The question is which share of Ga replaced by Al brings the lattice parameter c of Ga2TeS2 (I4_1md) to 10.1279 Å within 0.0050 Å. It is answered by runs with WC in GPAW. The available settings are limited to 0, 25, 50, 75 and 100 %.

A first calculation at 100 % yields 10.0616 Å. At the extreme setting of the first run, the value is too low. This leaves settings on one side only. The search moves to 50 %. It gives 10.1110 Å. A linear estimate from the last two runs puts the target at about 33 %. The closest setting on offer is 25 %. It gives 10.1312 Å. The result is close enough to the target. No further runs are needed.